Problem: 9 crystals that contain lutetium are candidates for an effective hole mass of 0.6 mₑ, within 0.1 mₑ. We calculate them one by one with PBE in CP2K 2026.2.

From earlier calculations, the candidates have the following values of band gap.

```
candidate  structure  band gap (eV)
LaLuSc2O6        R32          3.776
La2LuAlO6         R3          4.053
Lu2YBi3O9       P31m          1.926
LuAlO3      P6_3/mmc          3.405
LuYS3            R32          2.441
Lu3NbO7         Cmcm          2.625
LuSc2AlO6         R3          4.438
Lu2CdSe4      spinel          0.631
LuAl3O6           R3          4.891
```

Earlier results for crystals that contain lutetium show band gap and effective hole mass mostly rising together: a larger band gap, a larger effective hole mass. The next candidate is chosen accordingly.

The first candidate is LuSc2AlO6, with an effective hole mass of 1.9 mₑ. Too high, so the next pick has a smaller band gap: LuYS3, 2.441 eV, giving 0.6 mₑ. This is the one looked for. It agrees with 0.6 mₑ within the tolerance.